## Searching crystals that contain yttrium for a target bulk modulus

Among 12 crystals that contain yttrium, one with a bulk modulus of 70.55 GPa is sought. The tolerance is 5.00 GPa. Candidates are calculated one after the other with PBEsol in the unnamed plane-wave code.

The mean nearest-neighbour distance of every candidate is known from earlier calculations. It is listed below.

| candidate | structure | mean nearest-neighbour distance (Å) |
|---|---|---|
| Y3Sc2InN6 | P3m1 | 2.326 |
| LiYGe | P6_3mc | 2.692 |
| Y4Cu4Se3SO4 | I4mm | 2.310 |
| YSc2In2N5 | P1 | 2.251 |
| BaYSe2F | P4/mmm | 2.669 |
| YScN2 | C2/m | 2.283 |
| YPt2Ge2 | P4/nmm | 2.602 |
| Y3ScIn4B4N12 | P3m1 | 1.880 |
| YSc2Al2N5 | R-3m | 2.171 |
| YTiTa2O8 | C2 | 1.955 |
| LaLu2YO6 | Pm | 2.222 |
| Y2S3 | P-3m1 | 2.700 |

Earlier results for crystals that contain yttrium show a trend. Those with a larger mean nearest-neighbour distance mostly have a lower bulk modulus. This guides the choice. The rule applies only to crystals that contain yttrium. Y3Sc2InN6 is calculated first. Its bulk modulus is 183.20 GPa. The result is above the target. So a crystal with a larger mean nearest-neighbour distance comes next: LiYGe, at 2.692 Å. It yields 66.94 GPa. That is the crystal looked for. No further candidates are needed.